## ZrHf3Te4Se4 (single layer): setting the film height by biaxial strain in its plane

For ZrHf3Te4Se4 (single layer), the film height depends on biaxial strain in its plane. Which value gives 3.442 Å, within 0.010 Å? PET-OMat-S calculations in UPET 0.3.1 decide. The choice of settings is fixed. Calculations can be done at -3, -1.5, 0, +1.5 and +3 %, and at no other values.

Run one is at 0 %. It yields 3.324 Å.

That is too low. One run does not show which way to go. So a second run follows at -1.5 %. It gives 3.383 Å.

Draw a straight line through the last two results. It hits the target at about -3.0 %. We run the nearest setting, -3 %, and get 3.445 Å.

It meets the tolerance. In total the search took three runs.

For reference, every run is listed below in sequence.

```
strain (%)  height (Å)
0                3.324
-1.5             3.383
-3               3.445
```